This search sought the thickness of a film with (110) faces giving AgGaS2 (I-42d) an electron affinity of 4.052 eV, within 0.030 eV. All runs used PBE with VASP 6.6.1. Runs were possible only at 4.1, 6.1, 8.2 and 10.2 Å.

A first calculation at 8.2 Å returned 4.301 eV. The value was above the target. With a single run the direction was unknown, so a second run followed at 6.1 Å, giving 4.051 eV. As this lay within the tolerance, the search stopped here, having used two runs.